The aim is to find, among 10 crystals that contain iodine, one with an elastic constant C12 of 21.0 GPa to within 0.6 GPa. Candidates are calculated one after another using MACE-MPA-0 in MACE 0.3.16. Each candidate's volume per atom, from earlier calculations, appears in the table below.

```
candidate   structure  volume per atom (Å³)
CsRbI2           R-3m                55.233
CaLi4Se2I2     P4/mmm                27.510
LiI         rock salt                27.698
LiPb2IO6        Fm-3m                13.282
Cs2YAuI6       P4/mmm                47.447
In3ICl2         P-6m2                37.458
CsSnI2Cl       P4/mmm                44.644
Th2PIO2          P4mm                21.887
SrI2         fluorite                43.479
Cs2INO8         I-4m2                22.708
```

For crystals that contain iodine, earlier results indicate that the elastic constant C12 is mostly lower where the volume per atom is larger. This trend guides the choice.

The first candidate is CsRbI2, with a calculated elastic constant C12 of 6.6 GPa. This is too low, so a crystal with a smaller volume per atom comes next: CsSnI2Cl, whose volume per atom is 44.644 Å³. It gives 5.7 GPa. Contrary to the rule of thumb, CsSnI2Cl gives a value further from the target, which shows that the volume per atom is not the only factor. Further candidates are calculated. A smaller volume per atom is needed after this low result, and In3ICl2, at 37.458 Å³, is calculated next, giving 21.2 GPa. With a result of 21.2 GPa, In3ICl2 meets the target of 21.0 GPa, and the search ends after three runs.